This section seeks the pressure that brings the lattice parameter a of AlAgO2 (R3m) to 2.875 Å, within 0.001 Å. The calculations are done with PBE in VASP. Within this work, runs are possible at 0, 1.5, 3 and 4.5 GPa and at no other settings.

With 0 GPa as the first setting, the result is 2.894 Å.
It is known that pressure usually shortens the lattice parameters. With the present value too high, the next run therefore uses 3 GPa, which yields 2.875 Å.
The tolerance is satisfied at this point, which concludes the search.